For Co2NiRu2Si10 (Cm), the biaxial strain in the (001) plane is varied until the calculated density equals 5.32 g/cm³ within 0.01 g/cm³. All runs use PBEsol in GPAW. Calculations are available only at the following settings: 0, +1, +2 and +3 %.

A first calculation at 0 % yields 5.41 g/cm³. The value so far is too high. Since stretching a crystal usually lowers its density, the next run uses +2 %, which gives 5.36 g/cm³. Using a linear estimate from the last two runs, the target lies at about +3.6 %. The nearest available setting, +3 %, gives 5.32 g/cm³. This meets the tolerance, and the search is complete after three runs.